We want to find the biaxial strain in the (0001) plane at which ZrHf (WC type) has a minimum optical phonon frequency of 86 cm⁻¹, to within 1 cm⁻¹, using r2SCAN calculations in VASP. Calculations are available only at the following settings: -4.5, -3, -1.5 and 0 %.

At 0 %, the first run gives 93 cm⁻¹. Starting at the limit of the range, the first run gave too high a value. The remaining settings all lie on one side of it. Of these, -1.5 % comes next. Its run gives 90 cm⁻¹. The last two runs, joined by a straight line, suggest about -3.5 %. We therefore try -3 %, the nearest available setting, which gives 86 cm⁻¹. That is close enough to the target of 86 cm⁻¹, and the search stops.